### Finding the share of Cd replaced by Cr that gives CdO (rock salt) a target lattice parameter a

For CdO (rock salt), the share of Cd replaced by Cr is changed until the lattice parameter a comes to 4.6892 Å, within 0.0040 Å. Method: PBEsol. Program: VASP. Runs are available only at 0, 6.25, 12.5 and 25 %.

Starting at 12.5 % gives 4.6664 Å.

Too low. A second run at 6.25 % shows which way to go. It gives 4.6884 Å. That is close enough to 4.6892 Å. Search done after two runs.